## Selecting by formation energy among crystals of space group R3m

In this section I look among 8 crystals of space group R3m for one whose formation energy is -1.331 eV/atom, to within 0.040 eV/atom. Each candidate was calculated in turn with PBEsol, using Quantum ESPRESSO 7.5. The following table summarises the volume per atom of each candidate, taken from calculations carried out earlier.

| candidate | volume per atom (Å³) |
|---|---|
| Ga2Cd3O6 | 13.14 |
| Mg5TeS4 | 24.42 |
| ZrHf2CN | 14.38 |
| HfTi4CN4 | 9.87 |
| MnAlSbS | 24.71 |
| Hg5TeSeS3 | 27.87 |
| BaSrHf2Pt4Bi4 | 26.05 |
| Zn3HgTe3Se | 28.15 |

Among crystals of space group R3m, a larger volume per atom has mostly gone together with a higher formation energy in earlier results, and I let this guide my choice. The first candidate is Hg5TeSeS3, with a formation energy of -0.146 eV/atom. Since the value exceeds the target, the next candidate should have a smaller volume per atom. I chose Ga2Cd3O6 (13.14 Å³) and obtained -1.321 eV/atom. With this, I have found the crystal sought. The search took two runs.